**Adjusting share of Na replaced by K to reach a target Young's modulus for NaCl (rock salt)**

Which share of Na replaced by K gives NaCl (rock salt) a Young's modulus of 25.69 GPa, within 0.60 GPa? Each run is a PBEsol calculation in Quantum ESPRESSO. Runs are limited to 0, 25, 50, 75 and 100 %.

First run at 75 %: 27.64 GPa. This is too high, but one point gives no direction. Trying 50 %, which gives 29.87 GPa. On a straight line through the last two runs, the target falls at about 97 %. The run at 100 %, closest to that, gives 26.00 GPa. Result at 100 %: 26.00 GPa, which meets the target.